At which strain along [0001] under uniaxial stress does the density of Zn4Te3Se (R3m) come to 5.500 g/cm³? The tolerance is 0.004 g/cm³. Runs are done with PET-MAD-S 1.6 in UPET. Calculations can be done for -1.5, -0.75, 0, +0.75 and +1.5 % and for no other settings.

At 0 %, the first calculation gives 5.547 g/cm³. The result is too high. From physics, stretching a crystal usually lowers its density. That points to +0.75 % as the next setting. +0.75 % gives 5.525 g/cm³. Drawing a straight line through the two latest runs points to about +1.60 %. So the next run is at +1.5 %, which gives 5.502 g/cm³. This is close enough. The search is complete after three runs.